At which pressure does the lattice parameter b of TiWS4 (Imma) reach 6.80 Å, give or take 0.02 Å? Calculations with PET-MAD-S 1.6 in UPET can answer that. Only 0, 5, 10, 15 and 20 GPa are available as settings for the runs.

The search opens at 0 GPa, with a result of 6.97 Å. The value so far is too high. Since pressure usually shortens the lattice parameters, the next setting to try is 5 GPa, which gives 6.79 Å. This is close enough to the target of 6.80 Å, and the search stops. An interpolation between the runs suggests that exactly 6.80 Å would come at about 4.72 GPa.